# Matching the mean nearest-neighbour distance of K2Au3 (Immm) to a target value through the biaxial strain in the (001) plane

The biaxial strain in the (001) plane at which the mean nearest-neighbour distance of K2Au3 (Immm) reaches 3.033 Å, within 0.004 Å, is sought by calculations with PET-MAD-S 1.6 in UPET. No settings other than 0, +1.2, +2.4 and +3.6 % were considered in the runs.

At 0 %, the first run yields 2.999 Å. It is known that stretching a crystal usually moves its atoms apart. As the current value is too low, +2.4 % is run next and gives 3.040 Å. As the target falls between the values obtained at 0 % and +2.4 %, +1.2 % is chosen next, lying between them. The result is 3.022 Å. No setting meets the target. The neighbouring settings +1.2 % and +2.4 % give results on either side of 3.033 Å, but neither lies within the tolerance. The closer of the two is +2.4 %, with 3.040 Å. Linear interpolation between them reaches the target at about +1.9 %.